**Biaxial strain in the (0001) plane as a control parameter for the volume per atom of LiAg3 (P6_3/mmc)**

The target is a volume per atom of 16.44 Å³ for LiAg3 (P6_3/mmc), within 0.03 Å³. The corresponding biaxial strain in the (0001) plane is located by a sequence of PBE+D3(BJ)-ATM calculations in the unnamed code. The set of settings at which runs are possible is limited to 0, +1, +2 and +3 %.

At +3 %, the first calculation yields 16.79 Å³. The current value is too high. It is known that stretching a crystal usually gives it more volume. The search therefore moves to +1 %, which yields 16.43 Å³. With this result inside the tolerance, the search ends. If the runs are interpolated, exactly 16.44 Å³ is reached at roughly +1.06 %.